Which of 9 crystals of space group Cm that contain iridium has a density of 6.994 g/cm³, to within 0.300 g/cm³? The density is obtained candidate by candidate from PBEsol calculations in GPAW. The mean atomic mass of each candidate is already known and is listed below.

| candidate | mean atomic mass (u) |
|---|---|
| Ir3Te2Se4 | 128 |
| Al5Ni2Cu2Ir | 57 |
| Ir3TeSe5 | 122 |
| Al5CuIr | 56 |
| Co2RhIr | 103 |
| Al5Ni2CuPtIr | 70 |
| Ni7IrSi8 | 52 |
| Ta3AlCo6Ir2 | 109 |
| Ir3Te5Se | 144 |

Earlier calculations on crystals of space group Cm that contain iridium indicate that mean atomic mass and density mostly rise together: a higher mean atomic mass usually accompanies a higher density. The candidates are chosen accordingly.

Ir3Te2Se4 is taken first and gives 10.377 g/cm³. The value lies above the target. The search therefore moves to Co2RhIr, with a lower mean atomic mass of 103 u, and obtains 14.106 g/cm³. With Co2RhIr, the result moves away from the target, which shows that the mean atomic mass is not all that counts. The search is continued. As the result exceeds the target, the next candidate has a lower mean atomic mass. This is Ni7IrSi8, at 52 u, which gives 7.036 g/cm³. This crystal thus meets the target of 6.994 g/cm³ within the tolerance and ends the search after three runs.